Finding the strain along [1-100] under uniaxial stress that gives Al2GaAs3 (P3m1) a chosen uniaxial stress

Calculations with MS2 in GPAW are used to find out at which strain along [1-100] under uniaxial stress the uniaxial stress of Al2GaAs3 (P3m1) equals 0.83 GPa, within 0.20 GPa. Only the following settings are available for runs: -1.6, -0.8, +0.8 and +1.6 %.

Starting at −1.6 %, we find −1.89 GPa. The value so far is too low. Since more stretching needs more tensile stress, the next setting should be +0.8 %. The run at +0.8 % gives 0.94 GPa. We have reached the target of 0.83 GPa within the tolerance, which ends the search.